### Finding a target transverse speed of sound among crystals that contain yttrium

Using SevenNet-l3i5 in SevenNet 0.13.0, we calculate the transverse speed of sound of 12 crystals that contain yttrium one by one until one reaches 5.200 km/s, within 0.100 km/s.

For all candidates the mean atomic mass is known beforehand. The table below gives it.

```
candidate             mean atomic mass (u)
YSc4AlN6 (C2/m)                       31.6
LaYAl2O6 (P4/mmm)                     37.8
La2YAu3O6 (C2/m)                      87.8
Y2GaN3 (P3m1)                         48.3
YSc2N3 (P-3m1)                        36.8
YNiSb (half-Heusler)                  89.8
Y6ScAlN8 (C2/m)                       44.8
YScInN3 (Imm2)                        48.5
LuY2ScO6 (R3)                         49.4
YSc2Ga2N5 (I-4m2)                     38.8
Y2AsPO8 (I-4m2)                       34.3
Y2TiAlO6 (P4/mmm)                     34.9
```

To choose among the candidates, we use what earlier results for crystals that contain yttrium show: a higher mean atomic mass mostly comes with a lower transverse speed of sound. The search starts with Y6ScAlN8, which gives 4.155 km/s. Since the result lies below the target, we turn to a crystal with a lower mean atomic mass. This is YSc4AlN6, at 31.6 u, and it gives 5.133 km/s. The search ends with this crystal, after two runs.